Searching films with (110) faces for a target electron affinity

The search is among 14 films with (110) faces. The target is an electron affinity of 1.91 eV, within 0.10 eV. Calculations are made singly, with WC in GPAW. A separate method, r2SCAN, was used earlier to relax the structures. For each candidate, band gap has already been calculated. The results are given in the table.

| candidate | crystal structure | film | band gap (eV) |
|---|---|---|---|
| PbSe(110) | rock salt | 8.6 Å | 1.06 |
| Al4CO4(110) | Cmc2_1 | 9.6 Å | 0.21 |
| TiRuTe(110) | half-Heusler | 10.7 Å | 0.26 |
| Ga3AsN2(110) | Cmc2_1 | 10.3 Å | 1.19 |
| BeSiAs2(110) | I-42d | 7.5 Å | 0.50 |
| Si(110) | Ia-3 | 4.7 Å, H-capped | 2.04 |
| LiSi2N3(110) | Cmc2_1 | 4.6 Å | 3.30 |
| TiO2(110) | I4_1/amd | 5.3 Å | 2.83 |
| ZrSiO4(110) | I4_1/amd | 9.4 Å | 4.19 |
| ZnSnAs2(110) | I-42d | 8.3 Å | 0.46 |
| CsTlICl(110) | P4mm | 6.8 Å | 3.42 |
| ScAsO4(110) | I4_1/amd | 9.5 Å | 3.49 |
| GaAs(110) | zinc blende | 6.0 Å | 0.25 |
| BeS(110) | zinc blende | 20.7 Å | 4.16 |

Earlier results for films with (110) faces show that those with a larger band gap mostly have a smaller electron affinity. This is used to guide the choice. The first choice is Al4CO4(110), with a result of 3.96 eV. The result is too high. A larger band gap is therefore sought. LiSi2N3(110) is chosen (3.30 eV), and it gives 1.90 eV. The target of 1.91 eV is met by this crystal. The search stops here.